We look for the pressure that brings the volume per atom of ZnPbTe2 (R-3m) to 29.32 Å³, within 0.10 Å³, using PET-OMat-S calculations in UPET. Each candidate setting must come from this list: 0, 1, 2, 3 and 4 GPa.

A first calculation at 2 GPa yields 28.16 Å³.

So far the result is too low, and physics points the way: pressure lowers the volume per atom. The search therefore tries 1 GPa and obtains 28.71 Å³.

A straight line through the last two runs reaches the target at about -0.1 GPa. The nearest available setting is 0 GPa, and it gives 29.32 Å³.

The value falls inside the tolerance around the target, which ends the search after three runs.

Every run mentioned so far appears in the table below, listed in the order it took place.

```json
[
  {"pressure (GPa)": 2, "volume per atom (Å³)": 28.16},
  {"pressure (GPa)": 1, "volume per atom (Å³)": 28.71},
  {"pressure (GPa)": 0, "volume per atom (Å³)": 29.32}
]
```